We seek the share of Si replaced by Al at which LaIrSi3 (I4mm) has a lattice parameter a of 4.283 Å, to within 0.001 Å, and determine it with PBEsol calculations in VASP. For this question the available settings are 0, 3.7, 6.67 and 16.67 %, and the answer must be drawn from among them.

At 6.67 %, the starting point, the result is 4.265 Å. The result falls short of the target. One run cannot show the direction, so we try 0 % as well and obtain 4.256 Å. A straight line through the last two points meets the target at about 20.0 %. The nearest available setting, 16.67 %, yields 4.283 Å. That is within the tolerance, and the search stops here.